Using CP2K 2026.2 with PBE, the electron affinity was computed candidate by candidate to find which of 13 films with (11-20) faces that contain fluorine comes to 1.549 eV within 0.080 eV. Listed below is the band gap for each candidate, as known from earlier calculations.

```
candidate              crystal structure                    film  band gap (eV)
KCaCO3F(11-20)                         –   8 Å, O at the surface            3.8
SrPbF4(11-20)                       R-3m                   4.2 Å            5.2
Cs2HF(11-20)                        R-3m                   8.8 Å            2.4
RbKY2F8(11-20)                         –  8 Å, Rb at the surface            6.5
RbAsF6(11-20)                        R-3                  11.7 Å            4.6
RbKGeF6(11-20)                      P3m1                   8.8 Å            5.2
KLuF4(11-20)                        R-3m                   3.9 Å            6.0
LuF3(11-20)                        P-3m1                   5.8 Å            6.2
Pb2PF(11-20)                        R-3m                   4.2 Å            1.1
RbTlSnF6(11-20)                     P3m1                   6.2 Å            4.8
LuYSe2F2(11-20)                     R-3m                   8.1 Å            2.2
K3Ca3Se2C3O7F3(11-20)                  –  8 Å, Se at the surface            2.7
BaSrF4(11-20)                       R-3m                   4.3 Å            5.8
```

Earlier results for films with (11-20) faces that contain fluorine show that those with a larger band gap mostly have a smaller electron affinity. This trend guided the choice of candidates. For RbTlSnF6(11-20), the first candidate, the result is 2.039 eV. As the value is above the target, SrPbF4(11-20) is chosen next for its larger band gap of 5.2 eV, and it gives 1.540 eV. This crystal is therefore the one sought, and the search ends here.